Target: an electron–phonon coupling constant of 0.354 within 0.010, among 8 crystals that contain tin. Each candidate is calculated in turn with r2SCAN in the unnamed code.

Each candidate's Drude plasma energy is already known from earlier calculations:

| candidate | structure | Drude plasma energy (eV) |
|---|---|---|
| Cu4AgSn | F-43m | 6.776 |
| In2Cu2SnSb | P-4m2 | 6.569 |
| Cu4PdSn | F-43m | 6.080 |
| AuSn | P2_1/m | 8.460 |
| IrSn2 | fluorite | 5.984 |
| CoAuSn2 | P-3m1 | 5.921 |
| SnAs | rock salt | 8.807 |
| PtSnSb | Pmn2_1 | 4.815 |

In earlier results for crystals that contain tin, Drude plasma energies and electron–phonon coupling constants mostly rise together: a higher Drude plasma energy usually means a larger electron–phonon coupling constant. This guides the choice.

1. First candidate: Cu4PdSn, 0.610.
2. Above the target, so a lower Drude plasma energy is tried next. PtSnSb, at 4.815 eV, gives 0.361.

Match found after two runs: this crystal meets 0.354 within tolerance.